The question here: at what share of Hf replaced by Ge does the band gap of HfSiO4 (P2_1) reach 4.44 eV, within 0.01 eV? We answer it with PBE calculations in CP2K 2026.2. The crystal structures had been relaxed beforehand, using PBEsol. Calculations can be done at 0, 25, 50, 75 and 100 % and at no other settings.

A first run at 25 % comes out at 4.80 eV. Too high so far. A second run at 50 %, to learn the direction, gives 4.79 eV. That step went the right way but not far enough, so we go further, to 75 %. It gives 4.48 eV. The direction was right, but we are not there yet. At 100 %, further on, we get 4.45 eV. That is within the tolerance, so the search ends here after four runs.